# Finding the biaxial strain in the (001) plane that gives Al3Ga2Sb5 (Cm) the right mean nearest-neighbour distance

To settle which biaxial strain in the (001) plane yields a mean nearest-neighbour distance of 2.6611 Å for Al3Ga2Sb5 (Cm), within 0.0040 Å, a series of PET-OMat-S calculations was run in UPET 0.3.1. Runs are available at -4.5, -3, -1.5 and 0 % and at no other settings.

The search begins at 0 %, where the result is 2.6937 Å. It is known that stretching a crystal usually moves its atoms apart. Since the value found so far is too high, the search shifts accordingly to -3 %, where the result is 2.6493 Å.

Fitting a straight line to the last two points puts the target near -2.2 %. At -1.5 %, the nearest setting available, the result is 2.6712 Å. In the end no setting hits the mark. The neighbouring settings -3 % and -1.5 % give results that bracket the target of 2.6611 Å, yet neither falls within the tolerance. The closer of the two is -1.5 %, at 2.6712 Å, and a straight line between the two results would reach the target at roughly -2.2 %.